Screening crystals that contain oxygen for a target band gap

This workflow searches 12 crystals that contain oxygen for a band gap of 5.2 eV, accepting results within 0.2 eV. Each candidate is calculated in turn with B3LYP in the unnamed code. The crystal structures were relaxed beforehand with PBEsol.

The table below gives the known mean atomic mass of every candidate.

| candidate | mean atomic mass (u) |
|---|---|
| W2MoO9 (Cmmm) | 50.64 |
| BaZrAl2O6 (R32) | 37.85 |
| SiGe3N4O2 (P1) | 33.40 |
| BaSrZrTiO6 (I-4) | 46.00 |
| La2MgMnO6 (R-3) | 45.31 |
| ZrO2 (I4_1/amd) | 41.07 |
| Ba2SrTi3O9 (P4/mmm) | 43.32 |
| CuScO2 (P6_3/mmc) | 35.12 |
| GaInCdO4 (R3m) | 51.56 |
| GaPO4 (C222_1) | 27.45 |
| Tl2CuAuO2 (C2/m) | 116.88 |
| Sr2ZrHfO6 (P4/mcc) | 54.09 |

The search draws on a trend seen in earlier results for crystals that contain oxygen, where a higher mean atomic mass mostly comes with a smaller band gap.

For the first candidate, BaZrAl2O6, the result is 4.9 eV.

Since the value is too low, SiGe3N4O2 is tried next because of its lower mean atomic mass of 33.40 u. Its result is 5.1 eV.

That matches the target within the tolerance, and the search stops.